The target is an effective electron mass of 1.157 mₑ, within 0.040 mₑ. There are 9 crystals that contain yttrium to choose from. Each is calculated in turn with GLLB-SC in GPAW. The structures used here were relaxed with PBEsol before these calculations were made.

We start from known values of the band gap. Earlier calculations give them for all candidates, as listed below.

```
candidate	structure	band gap (eV)
YScGa2O6	P2_1/c	4.61
YSc2GaN4	Cm	2.16
Cs2LiYCl6	Fm-3m	8.43
YScGaInN4	P2/m	0.80
Cs2NaYBr6	Fm-3m	7.33
Y3Sc2GaN6	P3m1	1.63
Y3GaO6	Cmc2_1	6.58
Cs2NaYCl6	Fm-3m	8.76
Cs2KYCl6	Fm-3m	9.03
```

Earlier results for crystals that contain yttrium show a trend. Those with a larger band gap mostly have a larger effective electron mass. We use this to guide the choice.

For Y3GaO6, the first candidate, the calculated effective electron mass is 0.538 mₑ. Since the value is too low, we move to a larger band gap. The candidate is Cs2KYCl6 (9.03 eV), which gives 1.261 mₑ. A straight line through the last two results puts the target at a band gap of about 8.68 eV. Of the candidates left, Cs2NaYCl6 comes nearest, with 8.76 eV. It gives 1.316 mₑ. Against the rule of thumb, Cs2NaYCl6 gives a value further from the target. The band gap does not tell the whole story. We continue. Since the value is too high, we move to a smaller band gap. The candidate is Cs2NaYBr6 (7.33 eV), which gives 1.151 mₑ. This is the crystal we were looking for. No more candidates are needed.